At which biaxial strain in the (001) plane does the Fermi velocity of Hf2CN (P4/mmm) come to 9.16 ×10⁵ m/s, within 0.01 ×10⁵ m/s? This is determined with revTPSS in VASP 6.6.1. Calculations are available for -2.4, -1.6, -0.8 and 0 % only.

A first run at −1.6 % gives 9.19 ×10⁵ m/s. As the result is too high and its dependence on the setting is not yet known, −2.4 % is tried as a second point. It yields 9.22 ×10⁵ m/s. A straight line through the last two runs reaches the target at about −0.80 %. The nearest available setting, −0.8 %, gives 9.16 ×10⁵ m/s. The target is thus met within the tolerance after three runs.